Selecting crystals that contain tellurium by minimum direct gap

Among 14 crystals that contain tellurium, the one sought has a minimum direct gap of 1.78 eV, allowing 0.07 eV. Its minimum direct gap is obtained candidate by candidate with revTPSS in VASP. For every candidate the mean atomic mass is already available:

| candidate | structure | mean atomic mass (u) |
|---|---|---|
| ZnCdTe2 | P-4m2 | 108.25 |
| SnPb4Te4Se | R3m | 153.69 |
| PbTe | rock salt | 167.40 |
| WTeO6 | P4mm | 50.93 |
| ZnPbTeSe | P3m1 | 119.79 |
| MgHg3Te4 | P-43m | 142.06 |
| Be4Te3Se | P-43m | 62.23 |
| Mg4TeSe3 | R3m | 57.72 |
| GePbTeS | R3m | 109.87 |
| ZnTe | zinc blende | 96.49 |
| Y2TeS2 | I4_1md | 73.91 |
| Pb3Te2Se | I4/mmm | 159.30 |
| Mg4Te3Se | P-43m | 69.87 |
| Ga2TeS2 | I4_1md | 66.23 |

In earlier results for crystals that contain tellurium, crystals whose mean atomic mass is higher mostly had a smaller minimum direct gap. The search follows this rule within the family.

The search opens with ZnCdTe2, whose minimum direct gap comes out as 1.08 eV.

With the result too low, Mg4Te3Se is chosen for its lower mean atomic mass of 69.87 u. It returns 2.35 eV.

A straight line through the last two results puts the target at a mean atomic mass of about 87.10 u. Of the remaining candidates, ZnTe comes nearest (96.49 u) and gives 1.53 eV.

The value is below the target. A candidate with a lower mean atomic mass, Y2TeS2 at 73.91 u, gives 1.74 eV.

Here the crystal that was looked for is found, and no further candidates are needed.